We search 9 crystals that contain indium for a minimum direct gap of 0.27 eV, allowing 0.02 eV. One candidate at a time is calculated with PBEsol+D3(BJ) in SIESTA. The crystal structures had been relaxed with PBE+D3(BJ) before these calculations. Each candidate comes with its mean atomic mass, which is already known:

<table>
<tr><th>candidate</th><th>structure</th><th>mean atomic mass (u)</th></tr>
<tr><td>InTe</td><td>R3m</td><td>121.2</td></tr>
<tr><td>InSe</td><td>R3m</td><td>96.9</td></tr>
<tr><td>In8TeSe6S</td><td>R3m</td><td>97.0</td></tr>
<tr><td>Ga3InTeSe3</td><td>P3m1</td><td>86.1</td></tr>
<tr><td>GaInSeS</td><td>Cm</td><td>73.9</td></tr>
<tr><td>Ga3In9TeSe6S5</td><td>P31m</td><td>83.5</td></tr>
<tr><td>Ga3In3Se4S2</td><td>Cm</td><td>77.8</td></tr>
<tr><td>In8Te2Se3S3</td><td>Pm</td><td>94.2</td></tr>
<tr><td>In6TeSe4S</td><td>Cm</td><td>97.0</td></tr>
</table>

Earlier results hold a useful trend for crystals that contain indium. Their minimum direct gaps mostly fall as their mean atomic masses rise, so a higher mean atomic mass points to a smaller minimum direct gap, and this guides the choice.

First comes InTe, whose minimum direct gap is 0.18 eV.

Below the target: the next choice is In8TeSe6S, with a lower mean atomic mass of 97.0 u, giving 0.28 eV.

This crystal is the one sought, and the search ends.